At which strain along [1-100] under uniaxial stress does the minimum direct gap of SnS2 (R-3m) come to 1.94 eV, within 0.01 eV? Calculations with r2SCAN+D3(BJ) in the unnamed plane-wave code answer this. The accessible settings are limited to 0, +1.5, +3 and +4.5 %.

At 0 %, the first result is 2.01 eV. The extreme setting used first gave a value above the target, so the search continues on one side only, with +1.5 %. The result is 1.98 eV.

The last two runs, joined by a straight line, give an estimate of about +3.5 %. The next run is at +3 %, the nearest setting available, and gives 1.96 eV. A straight line through the last two runs reaches the target at about +4.5 %. The nearest available setting is +4.5 %, which gives 1.91 eV. The results for the adjacent settings +3 % and +4.5 % enclose 1.94 eV, yet each lies outside the tolerance. The closest result belongs to +3 % and amounts to 1.96 eV. Joining the two results by a straight line gives an estimate of about +3.6 % for the target.